### Locating the share of Cd replaced by Ba at which CdF2 (fluorite) reaches a target density

Calculations with PET-OMAD-S in UPET 0.3.1 determine at which share of Cd replaced by Ba the density of CdF2 (fluorite) comes to 5.326 g/cm³ within 0.070 g/cm³. The available settings are limited to 0, 25, 50, 75 and 100 %.

The first run, at 100 %, gives 4.989 g/cm³. The result at the extreme setting lies below the target, which leaves settings on a single side. Of these, 50 % is the next to run, and it returns 5.627 g/cm³.

A linear estimate from the last two runs places the target near 74 %. We run the closest available setting, 75 %, and obtain 5.297 g/cm³. This value is within the tolerance, which ends the search.